Which strain along [001] under uniaxial stress gives AgNbO3 (Cmcm) a transverse strain of 0.231 % within 0.020 %? Calculations with PET-OMAD-S in UPET 0.3.1 answer this. The accessible settings are limited to -1, -0.5, +0.5 and +1 %.

The first run, at -0.5 %, gives 0.119 %.

The current value is too low. It is known that a crystal that is stretched in one direction usually shrinks across it. Accordingly, -1 % comes next and yields 0.233 %.

The tolerance is met, and the search concludes.

Between the runs, interpolation gives about -0.991 % for exactly 0.231 %.